We look for a crystal among 16 crystals that contain oxygen with a density of 4.4 g/cm³, to within 0.1 g/cm³. Each candidate is calculated separately, using PBE in VASP. To guide the choice, here is the mean atomic mass of every candidate, known before the search.

```
candidate    structure  mean atomic mass (u)
LiBiO3            R-3c                 52.78
Sr2Zr2Se3O3       Pmmm                 64.26
Pb2TeO            R-3m                139.50
ZrZnB2O6           R-3                 27.42
BaSnSeO2        P4/mmm                 73.40
Al2In2SiO8        C2/m                 33.82
Zn2CdCuO4         P3m1                 46.34
BaCaZr2O6       P4/mmm                 45.59
Zn4CdO5            R3m                 45.39
Ni3O2F4         Pmn2_1                 31.56
Ni2SiO4         spinel                 29.92
BaSn2PbO6       P4/mmm                 67.79
Ca2ZrTiO6         P4mm                 31.52
LuScAl2O6          R32                 36.99
Ti2N2O              Cc                 27.95
CaCuTeO           Cmcm                 61.81
```

Among crystals that contain oxygen, a higher mean atomic mass has mostly gone with a higher density in earlier results, and the search uses this to choose the next candidate.

The search begins with Pb2TeO, whose density is 9.0 g/cm³. The result is above the target. We move to a crystal with a lower mean atomic mass, Zn4CdO5 at 45.39 u, and obtain 5.7 g/cm³. The target lies below this result, so the search continues with ZrZnB2O6, which has a lower mean atomic mass of 27.42 u. It yields 4.4 g/cm³. Since this matches 4.4 g/cm³ within the tolerance, the search ends with this crystal.